Among 10 crystals that contain lanthanum, one was sought with a net spin moment per atom of 0.672 μB, within 0.020 μB. The PBE+U calculations, run in VASP 6.6.1, took one candidate at a time. The atomic positions and cells came from an earlier relaxation with PBE. The table below shows the density of states near the Fermi level for every candidate, taken from earlier calculations.

```
candidate,structure,DOS within 0.2 eV of the Fermi level (states/eV per atom)
LaNi2BO6,R32,0.271
La2VMnO6,P4/mmm,0.298
La2AlRuO6,P4/mmm,0.273
La2VFeO6,P4/mmm,0.168
La2VRuO6,P4/mmm,0.381
La2MgCrO6,R-3,0.474
La2VCrO6,P4/mmm,0.040
La2MgMoO6,R-3,0.449
La2AlFeS6,P4/mmm,0.136
La2AlFeSe6,P4/mmm,0.257
```

Previous calculations on crystals that contain lanthanum had shown a tendency for the net spin moment per atom to be smaller when the density of states near the Fermi level was higher. That tendency guided which candidate came next.

The search began with La2MgCrO6, which gave 0.200 μB.

Too low, and the search moved to a lower density of states near the Fermi level, choosing La2VFeO6 (0.168 states/eV per atom), which gave 0.671 μB.

This was the crystal in question, since its value lay within the tolerance of the target.